To find the strain along [1-100] under uniaxial stress at which BeCl2 (CdI2 type) has a uniaxial stress of 1.2 GPa (within 0.1 GPa), I ran PBE+D3(BJ) calculations in ABINIT 10.8.3. Calculations can only be done at -1.6, -0.8, +0.8 and +1.6 %.

At +0.8 %, the first calculation gives 0.7 GPa.

So far the value is too low. The next setting follows from the fact that more stretching needs more tensile stress, which points to +1.6 %. Its result is 1.2 GPa.

With this result inside the tolerance, the search is complete after two runs.